# Finding the share of S replaced by Se at which ZnS (wurtzite) has a given band gap

Find the share of S replaced by Se for which the band gap of ZnS (wurtzite) equals 2.144 eV, within 0.040 eV. The calculations use PBEsol and run in the unnamed plane-wave code. Only the following settings can be computed: 0, 16.7, 50, 83.3 and 100 %.

Start with 100 %. The calculation returns 1.283 eV. The first run used a setting at one end of the range, and its value is too low. Only settings on one side remain. The next run uses 50 %. It gives 1.675 eV. The last step went the right way, but not far enough. So the next run is at 0 %, further on. It gives 2.155 eV. The target of 2.144 eV is reached within the tolerance. The search ends after three runs.